# Search over pressure for a target density in MgGeAs2 (I-42d)

The aim here is to find the pressure at which the density of MgGeAs2 (I-42d) reaches 4.27 g/cm³ within 0.02 g/cm³, using MS-PBEl calculations in VASP 6.6.1. Runs are available at 0, 1.5, 3 and 4.5 GPa and at no other settings, which means the setting in question can only be one of these.

The first run, at 1.5 GPa, gives 4.17 g/cm³. It is known that pressure raises the density. With the current value too low, this pointed the search toward 4.5 GPa, and the run there gave 4.37 g/cm³. Drawing a straight line through the two most recent points puts the target at roughly 3.0 GPa, and the run at 3 GPa, the nearest available setting, yields 4.27 g/cm³. This lies within the tolerance, so the search ends here after three runs.